Which strain along [0001] under uniaxial stress gives CoPd (R-3m) a volume per atom of 12.73 Å³, within 0.01 Å³? To find out, we calculate the volume per atom with PBEsol in VASP at several settings. Only the settings -1.5, -1, -0.5 and 0 % are open to calculation, and no values in between can be tried.

The first run, at -0.5 %, gives 12.70 Å³. So far the value is too low. Physics gives a clear hint here: stretching a crystal usually gives it more volume. Following that hint, we move to 0 % and obtain 12.73 Å³. The search is finished, since this value is close enough to 12.73 Å³. It took two runs.